The task is to find one of 8 crystals that contain sulfur whose maximum atomic spin moment is 1.8 μB, within 0.2 μB. The maximum atomic spin moment is obtained from calculations with PBE+U in VASP, made for a single candidate at a time.

Previous calculations have already established the volume per atom of the candidates, and these values are listed here.

```
candidate     structure  volume per atom (Å³)
EuY2S4            I-42d                 21.85
CoSO4F             C2/c                 12.45
Ni3SO6              R-3                  9.64
Ca4Ni6SO16         Fmm2                 15.02
Ni2SO6         P4_2/mnm                  9.43
Gd2Mn3Sb4S12         Cm                 21.95
Eu4SiGeS8        Pmc2_1                 25.07
Li2CoS2O8        P2_1/c                 12.00
```

For crystals that contain sulfur, earlier results suggest a simple guide: a larger volume per atom usually comes with a larger maximum atomic spin moment. The choice of candidates follows this rule. Taking EuY2S4 as the first candidate, we obtain a maximum atomic spin moment of 6.7 μB. Being too high, this points towards a smaller volume per atom. The candidate Ni2SO6, with a volume per atom of 9.43 Å³, gives 1.7 μB. That agrees with 1.8 μB within the tolerance, so this crystal is the one we were looking for.